The goal is to find which of 14 crystals that contain gallium has an electronic permittivity of 5.59, within 0.20. The electronic permittivity is calculated with PBEsol in Quantum ESPRESSO 7.5, one candidate at a time. Earlier calculations provide the band gap of all candidates. These values are listed below.

```
candidate,band gap (eV)
GaF3 (ReO3 type),4.3
AlGa3P4 (Amm2),1.4
AlGa2InP4 (P-4m2),1.3
Al2Ga3InN6 (P31m),2.1
LaGaO3 (R-3c),3.7
GaHO2 (Pmn2_1),3.4
Sr2TaGaO6 (I4/m),4.2
AlGa2N3 (P6_3mc),2.5
AlGa2BN4 (P-42m),2.9
LiGaC (half-Heusler),0.9
Al5GaN6 (P31m),3.7
AlGa3P4 (P-43m),1.5
AlGa3P4 (Pmm2),1.5
Al2GaBN4 (I-42m),3.0
```

The choice of candidate follows earlier results. For crystals that contain gallium, the electronic permittivity mostly falls as the band gap rises.

The first crystal to be calculated is GaHO2. It gives 4.01.

The value lies below the target. A crystal with a smaller band gap is therefore next. This is AlGa2BN4, at 2.9 eV. The result is 5.52.

This crystal meets the target. No further candidates need to be checked.